Calculations with PET-MAD-S 1.6 in UPET 0.3.1 are used to identify which of 15 crystals that contain indium has a Young's modulus of 74.8 GPa, to within 7.0 GPa. They are done one candidate at a time. Values of the formation energy from earlier calculations are available for all candidates and are listed below.

| candidate | formation energy (eV/atom) |
|---|---|
| Al3Ga2InP6 (Cm) | -0.59 |
| In6Sb3As2P (Pm) | -0.28 |
| LiY2Zn8In (Pmmm) | -0.35 |
| CaZrIn10Rh2 (Pmmm) | -0.45 |
| LiIn2Rh (Heusler) | -0.51 |
| In5As2P3 (R3m) | -0.37 |
| Ga3In2P5 (Cm) | -0.44 |
| InBH4S (F-43m) | 0.15 |
| LaScInN3 (I4mm) | -1.13 |
| Al7InP8 (R3m) | -0.68 |
| In6SbAsP4 (C2) | -0.33 |
| In3Te4 (Fd-3m) | -0.40 |
| ScAl4InN6 (C2/m) | -1.23 |
| InBiN2 (P4/mmm) | 0.50 |
| Sc6GaInN8 (Fmm2) | -1.62 |

Earlier results for crystals that contain indium show that those with a higher formation energy mostly have a lower Young's modulus. This guides the choice of the next candidate.

The calculation for Ga3In2P5, the first candidate, yields 105.1 GPa. Too high. We move to a higher formation energy and take In6Sb3As2P, whose formation energy is -0.28 eV/atom. The result is 59.4 GPa. The last two results indicate, by a linear estimate, a formation energy of roughly -0.33 eV/atom. Among those left, In6SbAsP4 with -0.33 eV/atom is nearest, and its result is 70.9 GPa. The result falls within the tolerance, and the search among the crystals stops here after three runs.